**Adjustment of the biaxial strain in the (0001) plane to reach a chosen volume per atom for TiZnO3 (R-3)**

This workflow searches for the biaxial strain in the (0001) plane that brings the volume per atom of TiZnO3 (R-3) to 10.703 Å³ (tolerance 0.030 Å³). Each run is a rigid-ion Morse calculation in LAMMPS. The permitted settings are fixed at -1.2, 0, +1.2 and +2.4 %, and no other values can be requested.

The first run, at -1.2 %, gives 10.181 Å³. At this point the result is too low. It is known that stretching a crystal usually gives it more volume, so the search moves to +1.2 %, obtaining 10.538 Å³.

A straight line through the last two runs reaches the target at about +2.3 %. The nearest available setting is +2.4 %, which gives 10.722 Å³. As this falls within the tolerance, the search is complete after three runs.

For reference, the runs are tabulated below in the sequence in which they were made.

```
strain (%)	volume per atom (Å³)
-1.2	10.181
1.2	10.538
2.4	10.722
```